For Cd5Te4Se (I-4), the strain along [110] under uniaxial stress giving a minimum direct gap of 0.50 eV, with a tolerance of 0.01 eV, was searched for. The calculations were carried out at the PBEsol level using GPAW. For this search, computations are limited to the settings 0, +1.5, +3 and +4.5 %.

At 0 %, a value of 0.60 eV was obtained in the first run. A value above the target was obtained in the first run, which used a setting at one end of the range. The search is therefore continued on the one remaining side, with +1.5 %. The result is 0.57 eV.

Drawing a straight line through the last two points yields about +5.0 % for the target. The next run was therefore performed at +4.5 %, giving 0.50 eV. The target of 0.50 eV is thus met within the tolerance, and the search is ended after three runs.